This search asks which biaxial strain in the (0001) plane gives KNbO3 (R3m) a lattice thermal conductivity at 300 K of 8.50 W/(m K), with a tolerance of 0.05 W/(m K). The answer comes from a series of calculations with PBEsol in VASP. Only -2.25, -1.5, -0.75 and 0 % are available as settings for the runs, and any answer must be chosen from among them.

To get started, we calculate at 0 % and obtain 8.08 W/(m K). Since the first run sat at the edge of the available settings and its value was too low, all remaining candidates lie on one side. Of these, −0.75 % comes next, and it gives 8.48 W/(m K). With 8.48 W/(m K) at −0.75 %, we have reached the target of 8.50 W/(m K). The search took two runs.